**Finding the pressure at which ScN (rock salt) reaches a target mean nearest-neighbour distance**

Calculations with PET-OMAD-S in UPET were used to determine the pressure at which ScN (rock salt) attains a mean nearest-neighbour distance of 2.2148 Å, within 0.0020 Å. Within this study, runs can be made at 0, 1.5, 3 and 6 GPa and at no other setting.

We started at 1.5 GPa, which gives 2.2273 Å. At this stage the result was too high. It is known that pressure usually brings the atoms closer together, so 3 GPa was chosen next, giving 2.2216 Å. The linear estimate from the last two runs is about 4.8 GPa. Choosing the nearest setting, 6 GPa, gives 2.2109 Å. No setting reached the target of 2.2148 Å. The neighbouring settings 3 GPa and 6 GPa bracket it, but neither result lies within the tolerance. The closest is 6 GPa, with 2.2109 Å, and linear interpolation between the two results places the target at about 4.9 GPa.